# Which of the crystals of four elements has the wanted effective electron mass

Among 8 crystals of four elements, I searched for one with an effective electron mass of 0.25 mₑ, to within 0.01 mₑ, calculating candidates one by one with PBEsol+D3(BJ) in VASP. Below is the band gap of each candidate, taken from earlier calculations.

| candidate | structure | band gap (eV) |
|---|---|---|
| LaBi2ClO4 | P4/mmm | 1.106 |
| Mg3ZnGe2O8 | R-3m | 2.251 |
| MgCdHgTe3 | P3m1 | 0.383 |
| Al2In4As5P | P3m1 | 0.460 |
| Mg3ZnSi2O8 | R-3m | 3.765 |
| Cd4TeSe2S | P-42m | 0.486 |
| Al2In2SbAs3 | Pm | 0.484 |
| Mg3ZnSn2O8 | R-3m | 1.237 |

Earlier results for crystals of four elements show that those with a larger band gap mostly have a larger effective electron mass. I use this to guide the choice.

The first candidate is Mg3ZnSi2O8, and its effective electron mass comes out as 0.36 mₑ. That is too high, so I take a crystal with a smaller band gap: Mg3ZnGe2O8, with 2.251 eV. It gives 0.29 mₑ. The last two results define a straight line that reaches the target at a band gap of about 1.386 eV. Of the candidates not yet calculated, Mg3ZnSn2O8 (1.237 eV) is closest, and its result is 0.24 mₑ. So this is the one, found after three runs.